# Solution sheet: pressure and the density of YScGaN3 (Imm2)

We look for the pressure that brings the density of YScGaN3 (Imm2) to 6.05 g/cm³. A deviation of 0.01 g/cm³ is allowed. The method is PBEsol, in VASP. The available settings are 0, 2.5, 5, 7.5 and 10 GPa, and no others.

We begin at 0 GPa and get 5.77 g/cm³. The value so far is too low. We know that pressure raises the density. So the next setting is 2.5 GPa. It gives 5.84 g/cm³. From the last two runs, a straight line puts the target at about 10.0 GPa. The nearest setting is 10 GPa. There we get 6.05 g/cm³. This is within the tolerance. The search ends.